Sought is the crystal among 11 crystals of three elements with a Young's modulus of 73.9 GPa, within 8.0 GPa. The Young's modulus is calculated one candidate at a time with r2SCAN+rVV10 in the unnamed plane-wave code. Earlier calculations give the following values of volume per atom for the candidates.

\begin{tabular}{lr}
\hline
candidate & volume per atom (Å³) \\
\hline
MgTiO3 (R3c) & 10.1 \\
PtSeO (P3m1) & 15.0 \\
PbGeO3 (Cmcm) & 12.1 \\
In4As3P (Amm2) & 27.4 \\
MgH2O2 (P-3m1) & 7.8 \\
MnSnSe4 (C2/m) & 23.8 \\
Be3CoO4 (I-42m) & 7.9 \\
SiSnS4 (P-4m2) & 23.3 \\
SrBi2O6 (P-31m) & 15.8 \\
Al2CdS4 (spinel) & 19.3 \\
BaSnO2 (P4mm) & 18.0 \\
\hline
\end{tabular}

In choosing among the candidates, use is made of the observation that, for crystals of three elements, a larger volume per atom mostly goes with a lower Young's modulus.

A Young's modulus of 101.1 GPa is obtained for SrBi2O6, the first candidate. This is too high, so a crystal with a larger volume per atom is taken next: BaSnO2, with 18.0 Å³. It gives 78.7 GPa. The search among the crystals ends here, since this one fulfils the condition.